We calculate the minimum direct gap of MoO3 (P2_1/m) with HISS in the unnamed plane-wave code at several values of the biaxial strain in the (001) plane, and stop when it reaches 5.218 eV within 0.020 eV. Before these calculations, r2SCAN+rVV10 relaxes all crystal structures. At present the workflow accepts just the settings 0, +1.5, +3 and +4.5 %.

The first run, at 0 %, gives 4.941 eV. Because the first run starts at the end of the available range and falls short of the target, the search continues only on the remaining side. Setting +1.5 % follows and yields 5.096 eV.

By a linear estimate, the target lies at about +2.7 %. The run at +3 %, the nearest available setting, gives 5.211 eV. This falls within the tolerance, which completes the search in three runs.